Target: a band gap of 0.312 eV for Ga4InN5 (R-3m), with a tolerance of 0.010 eV. The setting to vary is the biaxial strain in the (0001) plane, and the calculations use PBEsol in the unnamed code. The settings available for the runs are -1, 0, +0.5 and +1 %, and no others.

First setting: 0 %. Result: 0.451 eV.
Too high so far. To learn which way to move, we add a run at +1 %, which gives 0.319 eV.
That is within the tolerance, and the search ends after two runs.